This section searches 8 crystals that contain selenium for a band gap of 1.686 eV, with a tolerance of 0.050 eV. We compute the band gap of one candidate after another with PBE in GPAW. A relaxation with PBEsol precedes these calculations and fixes the crystal structures.

The table below gives the known mean atomic mass of each candidate.

| candidate | structure | mean atomic mass (u) |
|---|---|---|
| SnPbSeS | I-4m2 | 109.2 |
| Ta3NbSe10 | Cm | 101.8 |
| MgCdSeS | Pmm2 | 61.9 |
| Zn4TeSe2S | Pmm2 | 72.4 |
| PdPtTe2Se2 | P3m1 | 119.1 |
| Mg2SeSO2 | R3m | 31.9 |
| Sc2GeTe2Se2 | Imm2 | 82.2 |
| HfSeS | Cm | 96.5 |

The choice of the next candidate follows a trend seen in earlier results for crystals that contain selenium: a higher mean atomic mass mostly comes with a smaller band gap. A first calculation, for PdPtTe2Se2, returns 0.000 eV. The value lies below the target. We therefore choose MgCdSeS, with a lower mean atomic mass of 61.9 u, and obtain 1.679 eV. Here the result agrees with the target of 1.686 eV, which identifies this crystal as the one sought.